I look for a longitudinal speed of sound of 11.527 km/s, within 0.200 km/s, among 11 crystals that contain boron. The calculations are done with PET-MAD-S 1.6 in UPET 0.3.1, one crystal at a time. Here is the volume per atom of each candidate, as found in earlier calculations.

```
candidate           volume per atom (Å³)
InBSb2 (P3m1)                      25.54
ScBSe3 (R-3c)                      22.49
LaB2C2 (P4/mbm)                    11.62
Nb5MoB3C3 (P3m1)                   11.65
Al2GaBSb4 (Cm)                     26.16
ScRuB (P-62m)                      12.97
Ga2B3N5 (Cm)                        7.81
Al2B4P5N (Cm)                      12.79
LaCd2Ru2B (P4/mmm)                 18.19
GaBSbAs (Pmm2)                     20.38
AlB2PN2 (I-4m2)                     9.39
```

Earlier results tell me that, for crystals that contain boron, the longitudinal speed of sound mostly goes down when the volume per atom goes up. This guides which candidate I try next.

The first candidate is Al2GaBSb4. It gives 4.702 km/s. Since the value lies below the target, I choose a crystal with a smaller volume per atom. This is AlB2PN2 (9.39 Å³), which gives 11.516 km/s. The result lies within the tolerance of the target, which makes this the crystal I wanted.